InSe (C2/m): finding the share of Se replaced by S that gives the wanted lattice parameter c

At what share of Se replaced by S does InSe (C2/m) get a lattice parameter c of 6.178 Å, within 0.005 Å? Calculations with r2SCAN+D3(BJ) in VASP 6.6.1 answer that. The available runs are at 0, 25, 50, 75 and 100 %, and computing at any other setting was not possible.

At 0 %, the first calculation comes out at 6.212 Å.

With the first run at the end of the range already too high, the search could only move one way. Running 25 % gave 6.177 Å.

Close enough: the result is within tolerance, and two runs were needed in total.